# Adjustment of strain along [0001] under uniaxial stress to meet a net spin moment per atom specification for TiWCN (P3m1)

This memo reports a search for the strain along [0001] under uniaxial stress at which TiWCN (P3m1) has a net spin moment per atom of 0.113 μB, to within 0.007 μB. All runs use PBEsol in VASP 6.6.1. Runs are available only at -3, -2, -1 and 0 %.

At 0 %, the starting point, the result is 0.149 μB.

The first run used the setting at one end of the range, and its value came out too high. Only settings on one side remain, so -1 % is next. It gives 0.117 μB. That is within tolerance of the target, so the search stops here.